### Search among crystals that contain cadmium for a target bulk modulus

Among 13 crystals that contain cadmium, a crystal with a bulk modulus of 55.39 GPa, within 4.00 GPa, is sought. Calculations with SevenNet-l3i5 in SevenNet are carried out for one candidate after another. For each candidate, the volume per atom had already been calculated. These values are collected in the table below.

| candidate | volume per atom (Å³) |
|---|---|
| BaSr2CdFe2O6 (Cm) | 15.5 |
| CdSiSbAs (I2_12_12_1) | 28.0 |
| MgZn3Cd2O6 (R3) | 13.8 |
| MnCdS2 (P-3m1) | 19.4 |
| In2CdGeO6 (R3) | 12.5 |
| Mg3CdHg2Te6 (Pm) | 35.8 |
| MnCdTeSe (Cm) | 30.6 |
| CdS (wurtzite) | 26.2 |
| CdCoSb4 (P2_1/c) | 24.4 |
| Mg4Cd3O7 (C2/m) | 11.5 |
| ZnCd2Te3 (I-4m2) | 34.0 |
| CdPbSe2 (R-3m) | 26.6 |
| GaInCdSe4 (I-4) | 28.6 |

For crystals that contain cadmium, earlier results indicate that the bulk modulus mostly falls as the volume per atom rises. Candidates were therefore chosen on this basis.

First, MgZn3Cd2O6 is calculated, giving a bulk modulus of 109.61 GPa.

With the result too high, CdCoSb4 is taken next, as its volume per atom of 24.4 Å³ is larger. It gives 63.77 GPa.

A straight line through the last two results puts the target at a volume per atom of about 26.3 Å³. Of the remaining candidates, CdS comes closest with 26.2 Å³, and it gives 53.16 GPa.

The target 55.39 GPa is thereby met, so this crystal was taken as the one looked for.